The goal is a density of 10.945 g/cm³, within 0.400 g/cm³, among 11 crystals of space group I4mm. We calculate candidates one by one with PBEsol in Quantum ESPRESSO 7.5. For each candidate we already know the mean atomic mass, as listed below.

| candidate | mean atomic mass (u) |
|---|---|
| AlCuPtRu2 | 97.5 |
| VMoSe5 | 77.4 |
| SrTi2PbO6 | 48.7 |
| VMoS5 | 43.9 |
| WSiGe | 94.9 |
| NbWMo | 124.2 |
| ZrHfSiN3 | 56.6 |
| FeCoNi | 57.8 |
| LaMgScO4 | 38.9 |
| ScBiSeO2 | 73.0 |
| VMoO5 | 32.4 |

The choice of candidates follows earlier results for crystals of space group I4mm, in which those with a higher mean atomic mass mostly show a higher density. First comes VMoSe5, with a result of 3.696 g/cm³. The result is too low. Next comes AlCuPtRu2, whose mean atomic mass is higher at 97.5 u, and it yields 12.248 g/cm³. A straight line through the last two results puts the target at a mean atomic mass of about 94.4 u. Of the crystals left, WSiGe comes nearest, with 94.9 u. It gives 11.166 g/cm³. This is the crystal we look for, and no further candidates are needed.